We look for the biaxial strain in the (0001) plane that gives TaNbW5Mo (R3m) a strain normal to the plane of -0.7 %, within 0.2 %. Each run is an r2SCAN calculation in VASP. Runs were possible at a fixed set of settings only. These were -1.6, -0.8, +0.8 and +1.6 %.

The search begins at +1.6 %, with a result of -1.3 %. The current value is too low. Here the physics helps, since a crystal that is stretched in a plane usually gets thinner across it. The next setting is therefore -0.8 %. It gives 0.8 %. Draw a straight line through the last two points. It reaches the target near +0.91 %. At +0.8 %, the nearest option, the result is -0.7 %. That is within the tolerance, and the search ends.